**A step-by-step screen of crystals of space group P3m1 for a wanted band gap**

Here we search among 13 crystals of space group P3m1 for a crystal with a band gap of 1.01 eV, give or take 0.04 eV. Each candidate is calculated separately with HSE06@PBE in GPAW. For these calculations we started from crystal structures that had been relaxed with PBE+D3(BJ). To guide the search, we use the mean atomic mass, which is already known for every candidate and is listed in the following table.

```
candidate    mean atomic mass (u)
HfSn3SeS7                   69.83
ZrHf3Se4S4                  89.23
ZrHfSe3S                    89.78
Sn5SeS9                     64.07
Hf2Se3S                    104.33
ZnSnS3                      56.05
Al2Ga5InSe8                 71.82
AlGa4In3Te8                104.45
AlB3PN3                     16.55
HfSn4Se2S8                  71.18
AlGa4In3S8                  56.68
Cd2BrCl3                    68.51
AlGa4In3Se8                 80.13
```

A helpful pattern comes from earlier results for crystals of space group P3m1: when the mean atomic mass is higher, the band gap is mostly smaller. We use this to decide where to look. We begin with HfSn3SeS7, whose band gap comes out as 1.40 eV. To bring the value down toward the target, we pick a crystal with a higher mean atomic mass, namely AlGa4In3Se8 with 80.13 u. It yields 1.30 eV. The result is too high. Following our rule, we turn to ZrHf3Se4S4, which has a higher mean atomic mass of 89.23 u, and obtain 1.31 eV. For ZrHf3Se4S4 the rule of thumb fails, since the value moved away from the target. We keep in mind that the mean atomic mass is not all that counts and continue. Since the result is too high, the next candidate should have a higher mean atomic mass. Hf2Se3S, at 104.33 u, gives 1.02 eV. So this is the crystal we were looking for, with a result close enough to 1.01 eV. The search took four runs.